### Locating a crystal with a chosen transverse speed of sound among crystals of space group P3m1

Aim of this experiment: find, among 10 crystals of space group P3m1, one with a transverse speed of sound of 4.15 km/s (tolerance 0.06 km/s). Method: PET-MAD-S 1.6 in UPET 0.3.1, one candidate after the other.

The following table gives, for each candidate, the mean nearest-neighbour distance as found in earlier calculations.

| candidate | mean nearest-neighbour distance (Å) |
|---|---|
| Ta2Nb2CN3 | 2.222 |
| Al3Ga3Sb5P | 2.585 |
| Hg4SeS3 | 2.582 |
| SiSnPb | 2.698 |
| CdHgTeS | 2.635 |
| CuPdSnSb | 2.678 |
| Al2SbAs | 2.526 |
| Mg4TeS3 | 2.487 |
| InCuAgAu | 2.744 |
| Al3SbPN | 2.182 |

Previous results for crystals of space group P3m1 suggest a rule we can use here: a larger mean nearest-neighbour distance mostly comes with a lower transverse speed of sound. We pick candidates accordingly.

The first calculation, for SiSnPb, gives 1.70 km/s. That is too low, so a crystal with a smaller mean nearest-neighbour distance is next: Ta2Nb2CN3, with a mean nearest-neighbour distance of 2.222 Å. It gives 4.13 km/s. Hence this crystal is the one we set out to find, and the search ends.